# The strain along [001] under uniaxial stress that gives LiF (rock salt) a chosen band gap

For LiF (rock salt), the band gap depends on strain along [001] under uniaxial stress. The aim is a value of 9.01 eV, within 0.01 eV. The calculations are done with PBEsol in Quantum ESPRESSO. The settings at which a calculation may be performed are restricted to 0, +0.5, +1 and +1.5 %.

At 0 %, the first run yields 9.04 eV.

The first value was too high. It came from a setting at the end of the range. Every other setting lies on the same side. We try +0.5 % and get 9.01 eV. The value is close enough to the target. No further runs are needed.